We search for the share of In replaced by Al that brings the volume per atom of GaIn2Sb2P (I-4m2) to 26.651 Å³ within 0.200 Å³, using LDA in CP2K 2026.2. We can run calculations only at 0, 25, 50, 75 and 100 %.

The search begins at 25 %, which gives 27.719 Å³. That lies above the target. One run cannot show which way to move, so the next run goes to 0 % and gives 28.675 Å³.

The straight line through the two latest runs hits the target at about 53 %. We take 50 %, the nearest setting, and obtain 26.769 Å³. That result meets the tolerance, and the search ends after three runs.